Calculations with r2SCAN in VASP are used to find the biaxial strain in the (110) plane at which InAgPt6 (P4/mmm) has a strain normal to the plane of 1.304 %, within 0.200 %. No settings other than -2, -1, +1 and +2 % can be used for runs.

The search is started at +2 %, where −1.978 % is obtained. Because a crystal that is stretched in a plane usually gets thinner across it, and the value so far is too low, the search was moved to +1 %. A value of −1.088 % was found. By linear estimate, the target should be reached at about −1.7 %. The next run is therefore made at −2 %, which gives 2.940 %. A linear estimate from the last two runs places the target at about −0.8 %. The run is made at −1 %, the nearest available setting, and gives 1.346 %. The tolerance is met, and the search is concluded after four runs.